**Searching crystals that contain arsenic for a chosen minimum direct gap**

Which of 9 crystals that contain arsenic has a minimum direct gap of 0.29 eV, within 0.07 eV? We calculated the minimum direct gap one candidate at a time with TASK in GPAW. All structures were relaxed with PBEsol before these calculations.

For each candidate the mean atomic mass was known beforehand, as the table shows.

```
candidate           mean atomic mass (u)
SrMg2As2 (P-3m1)                    57.2
Al2GaAs3 (I-4m2)                    58.1
Ba4As2O (I4/mmm)                   102.2
Al2BAs3 (Imm2)                      48.3
In2SbAs (P-4m2)                    106.6
Ga4SbAsP2 (I-4)                     67.2
Mg3Cd3As4 (P-42m)                   71.0
Ga3In2As5 (C2)                      81.3
InAs (zinc blende)                  94.9
```

In earlier results for crystals that contain arsenic, the minimum direct gap was mostly smaller where the mean atomic mass was higher. The search uses this as a guide. We started with Mg3Cd3As4, which gives 1.03 eV. Too high, so a higher mean atomic mass was needed next. Ga3In2As5, with a mean atomic mass of 81.3 u, yields 1.16 eV. The result for Ga3In2As5 moved away from the target, against the rule of thumb, so the mean atomic mass is clearly not all that counts. We continued the search nonetheless. Since the result is too high, we chose Ba4As2O, whose mean atomic mass is higher at 102.2 u, and obtained 1.73 eV. Against the rule of thumb, Ba4As2O took the value further from the target, which shows that the mean atomic mass alone does not decide the outcome. The search went on. Since the result is too high, we chose In2SbAs, whose mean atomic mass is higher at 106.6 u, and obtained 0.33 eV. The target, 0.29 eV, is thus matched within the tolerance, and the search ends with this crystal after four runs.